Pressure required for a target lattice parameter c in BaSnCO (P3m1)

A target lattice parameter c of 6.3963 Å, with a tolerance of 0.0060 Å, is set for BaSnCO (P3m1). The required pressure is located by calculations with SevenNet-0 in SevenNet. Runs are possible only at the following settings: 0, 1, 2, 3 and 4 GPa.

At 3 GPa, a value of 6.3095 Å is obtained in the first run. The value obtained so far is too low. Since pressure usually shortens the lattice parameters, 2 GPa was run next, and 6.3386 Å was obtained.

A straight line through the last two runs reaches the target at about 0.0 GPa. The nearest available setting, 0 GPa, gives 6.3927 Å. The target of 6.3963 Å is thereby met within the tolerance. No further runs are needed.